The task is to find, among 9 crystals that contain strontium, a crystal whose mean nearest-neighbour distance is 2.22 Å to within 0.03 Å. I run PET-MAD-S 1.6 calculations in UPET for one candidate after another. The following list shows the mean atomic mass of all candidates, which is available before the search begins.

| candidate | structure | mean atomic mass (u) |
|---|---|---|
| SrAuAs | P6_3/mmc | 119.84 |
| SrTaNO2 | I4/mcm | 62.91 |
| Sr3PbO | Pm-3m | 97.21 |
| SrCaTi2O6 | P4/mmm | 31.94 |
| BaSrTa2O6 | Amm2 | 68.28 |
| Sr2SO | R-3m | 55.82 |
| SrCaZrHfO6 | F-43m | 49.34 |
| BaSrZrSnO6 | F-43m | 53.09 |
| Sr2LuVO6 | P4/mmm | 49.71 |

Earlier results on crystals that contain strontium link a higher mean atomic mass to a larger mean nearest-neighbour distance in most cases, and I rely on that when picking candidates. I start with Sr3PbO, whose mean nearest-neighbour distance comes out as 2.80 Å. Too high, so the next candidate should have a lower mean atomic mass. I pick SrCaZrHfO6, with 49.34 u, which gives 2.22 Å. This candidate is the one I wanted, found after two runs.